For SrCaRu2O6 (I-42m), the pressure is varied until the lattice parameter a lies within 0.0040 Å of 5.3757 Å. The lattice parameter a at each setting is calculated with PBEsol in VASP. Runs are available only at 0, 2.5, 5 and 7.5 GPa.

The search starts at 0 GPa, where the value is 5.4271 Å. The result so far is too high. Since pressure usually shortens the lattice parameters, the next run uses 2.5 GPa, which gives 5.4011 Å. From the last two runs, a straight line places the target at roughly 4.9 GPa, so the nearest available setting, 5 GPa, is run next and gives 5.3765 Å. This is within the tolerance, and the search ends.